This part searches for a value of the share of S replaced by Se that brings the volume per atom of WMo3S8 (Imm2) to 19.89 Å³. Results within 0.10 Å³ count as a match. The method is MACE-MPA-0+D3(BJ), and the program is MACE. We were limited to runs at 0, 12.5, 50, 75 and 100 %.

I started at 0 %. This gives 17.86 Å³. The first result, taken at the outermost setting, was under the target. The search can only move one way from there, so 12.5 % followed, giving 18.10 Å³. The last step went the right way but not far enough. The next run is therefore at 50 %, further on. It gives 19.08 Å³. Following a straight line through the last two points, the target lies near 81 %. The next run is therefore at 75 %. It gives 19.87 Å³. This value is close enough to 19.89 Å³. No further runs are needed.